**Strain along [100] under uniaxial stress needed for a chosen density in Na2CaIN (P4/mmm)**

This search finds the strain along [100] under uniaxial stress for which the density of Na2CaIN (P4/mmm) equals 3.242 g/cm³ within 0.006 g/cm³. Calculations: PET-OMat-S, UPET 0.3.1. The available settings are -3, -1.5, 0, +1.5 and +3 %. No other settings can be run.

At 0 %, the first run gives 3.223 g/cm³. The current value is too low, and stretching a crystal usually lowers its density. We therefore try -3 % and get 3.284 g/cm³.

A linear estimate from the last two runs points to about -0.9 %. We run the nearest setting, -1.5 %, and get 3.254 g/cm³. We found no setting within the tolerance. The target of 3.242 g/cm³ lies between the values for -1.5 % and 0 %. Of these, -1.5 % is closer, at 3.254 g/cm³. Interpolating between the two gives roughly -0.9 %.